Matching a set maximum gap near the Fermi level within tin-doped crystals that contain bismuth

The aim is to find, among 11 tin-doped crystals that contain bismuth, one with a maximum gap near the Fermi level of 0.991 eV, within 0.050 eV. Candidates are calculated one by one with PBEsol in VASP.

The distance to the site's neighbours of each candidate is known from previous calculations:

| candidate | crystal structure | defect | mean distance to neighbours (Å) |
|---|---|---|---|
| ScAlBi2O6 | R-3 | Sn-doped, cell of 40 atoms | 2.30 |
| Bi2S2O | – | Sn-doped, sheet, cell of 20 atoms | 2.24 |
| ScBiO3 | R3c | Sn-doped, cell of 30 atoms | 2.10 |
| ZrCoBi | half-Heusler | Sn-doped, cell of 24 atoms | 2.64 |
| Li2NbBiO6 | R3 | Sn-doped, cell of 40 atoms | 2.09 |
| Al3GaBiSb3 | Pmm2 | Sn-doped, cell of 32 atoms | 2.86 |
| Li2BiAsO6 | R3 | Sn-doped, cell of 40 atoms | 2.08 |
| BaMg2Bi2 | P-3m1 | Sn-doped, cell of 30 atoms | 2.88 |
| CaMg2Bi2 | P-3m1 | Sn-doped, cell of 30 atoms | 3.00 |
| NbZn2BiN4 | Pm | Sn-doped, −0.75% biaxial strain in the (010) plane, cell of 32 atoms | 2.20 |
| AlFe2BiO6 | R3 | Sn-doped, cell of 40 atoms | 2.13 |

The choice follows a trend seen in earlier results for tin-doped crystals that contain bismuth: where the distance to the site's neighbours is larger, the maximum gap near the Fermi level is mostly smaller.

Run 1 is Sn-doped Al3GaBiSb3. Its maximum gap near the Fermi level is 0.309 eV. The value is below the target, so Sn-doped ScAlBi2O6 comes next. Its distance to the site's neighbours, 2.30 Å, is smaller, and its result is 0.996 eV. This is the crystal sought, and the search ends.